The task is to find a crystal with a mean nearest-neighbour distance of 2.603 Å, within 0.020 Å. There are 8 crystals that contain hafnium to choose from. We calculate them one by one with r2SCAN in VASP 6.6.1.

The known values of the mean atomic mass are these:

```
candidate              mean atomic mass (u)
ZrHf2N2 (R3m)                         95.24
HfTi2SnO8 (Imm2)                      43.41
ZrHf3Nb2N6 (P-3m1)                    74.71
HfRu3 (Cu3Au type)                   120.42
ZrHf2GeO8 (P2/m)                      54.07
ZrHfH4 (Imma)                         45.62
HfRuSi (half-Heusler)                102.55
Hf4Ta2CN5 (P-3m1)                     96.49
```

The mean atomic mass helps us here. In earlier results for crystals that contain hafnium, crystals with a higher mean atomic mass mostly also had a larger mean nearest-neighbour distance. We begin with HfRu3 and obtain 2.773 Å. The result is too high. A crystal with a lower mean atomic mass should help. We choose HfRuSi, at 102.55 u, and get 2.599 Å. So this is the crystal we were looking for.